Goal: find which of 8 crystals that contain tin has a band gap of 5.4 eV, within 0.2 eV. We calculate the band gap one candidate at a time with HSE06 in VASP 6.6.1. Before these calculations, all structures had been relaxed with PBEsol. The candidates with their known mean atomic mass:

| candidate | structure | mean atomic mass (u) |
|---|---|---|
| SiSnS | P4/nmm | 59.62 |
| ZnSnP2 | I-42d | 61.51 |
| BaZrTiSnO6 | F-43m | 49.11 |
| SnSe2 | I-42d | 92.22 |
| Si3SnO8 | C2 | 27.58 |
| HfTi2SnO8 | P2 | 43.41 |
| MgZnSn2O6 | R3 | 42.31 |
| Si4GeSn | I-4m2 | 50.61 |

Among crystals that contain tin, a higher mean atomic mass mostly goes with a smaller band gap in earlier results. We use that to guide the choice. Run 1 is ZnSnP2, and the band gap comes out as 1.8 eV. Too low, so we chose Si3SnO8, with a lower mean atomic mass of 27.58 u. It gives 5.4 eV. This is the crystal we were looking for, found after two runs.